We search among 15 crystals of three elements for one with a band gap of 1.347 eV. A difference of 0.090 eV is allowed. Each candidate is calculated in turn with optB88-vdW in SIESTA 5.4.2.

The mean atomic mass is already known for every candidate. The table lists it.

```
candidate  structure  mean atomic mass (u)
GeSiC2         P-6m2                 31.18
Sr2BrN          R-3m                 67.29
GeSnO2        Cmc2_1                 55.83
Mg4SiGe       P4/mmm                 32.99
ZrHfN2        P4/mmm                 74.43
TaNbS4          P2/m                 67.02
Ni3Pd3Sn2       Pmm2                 91.59
HgCdSe2         P3m1                117.74
GaInAs2        P-4m2                 83.60
Al5As3P2         R3m                 42.16
HfTiO4        I4_1/a                 48.39
Zr2FeNi3        R-3m                 69.06
CrMoN2          R-3m                 43.99
MgZn5O6           R3                 37.27
ZrSnCl6        P-31m                 52.83
```

We choose the next candidate with a rule from earlier results. For crystals of three elements, the band gap is mostly smaller when the mean atomic mass is higher.

We start with Ni3Pd3Sn2. The result is 0.000 eV. The result is too low. A crystal with a lower mean atomic mass should help. We choose TaNbS4, at 67.02 u, and get 0.000 eV. The value is below the target. Next comes Mg4SiGe, whose mean atomic mass is lower at 32.99 u. The result is 0.342 eV. This is too low. So we pick a crystal with a lower mean atomic mass: GeSiC2, with 31.18 u. It gives 1.358 eV. The result is close enough to 1.347 eV, and the search stops here.